Share of Pb replaced by Sn required for a target lattice parameter a in PbS (rock salt)

The aim was a lattice parameter a of 5.9012 Å for PbS (rock salt), with a tolerance of 0.0080 Å, reached by varying the share of Pb replaced by Sn. All runs were done in UPET at the PET-OMAD-S level. Runs were available for 0, 25, 50, 75 and 100 %, and only for these.

The search began at 25 %, which gave 5.8653 Å. A second run was made at 75 %, because the value was too low and one run did not show the direction. This run gave 5.7812 Å. Taking a straight line through the previous two runs, the target lay at about 4 %. 0 % was the nearest setting available and gave 5.9049 Å. This was within the tolerance, and the search ended after three runs.

The following table records every run in the order it was made.

```
share replaced (%)   a (Å)
25                  5.8653
75                  5.7812
0                   5.9049
```